Screening of crystals of space group C2 that contain carbon for formation energy

Calculations with PBE in GPAW are used to search 13 crystals of space group C2 that contain carbon for a formation energy of 0.42 eV/atom, within 0.09 eV/atom. One candidate is calculated at a time. Values of the volume per atom from earlier calculations are available for all candidates and are tabulated below.

\begin{tabular}{lr}
\hline
candidate & volume per atom (Å³) \\
\hline
Hf2Ta3WC6 & 11.5 \\
Si3Ge5Sn2C10 & 12.5 \\
Si6Ge5Sn2C3 & 18.7 \\
Si2GeCO8 & 12.4 \\
Al4Ga8C3 & 19.7 \\
Si2CO6 & 10.7 \\
SiGe7Sn2C10 & 12.9 \\
Ge2CO6 & 11.7 \\
Si3GeC2 & 13.7 \\
NaLiC2 & 15.7 \\
Al10Ga2C3 & 19.6 \\
GeSnPb6C4 & 24.1 \\
Si11C & 18.4 \\
\hline
\end{tabular}

Among crystals of space group C2 that contain carbon, a larger volume per atom has in earlier results mostly gone with a higher formation energy. The choice of candidates is guided accordingly.

The first candidate is Si3GeC2, whose formation energy comes out as 0.24 eV/atom. With the result too low, a candidate with a larger volume per atom is selected, namely NaLiC2 at 15.7 Å³. It yields 0.08 eV/atom. Against the expected tendency, NaLiC2 gives a result further from the target. The volume per atom evidently does not determine the outcome on its own, and the search proceeds. With the result too low, a candidate with a larger volume per atom is selected, namely Si6Ge5Sn2C3 at 18.7 Å³. It yields 0.46 eV/atom. This crystal meets the target of 0.42 eV/atom within the tolerance and is the one sought.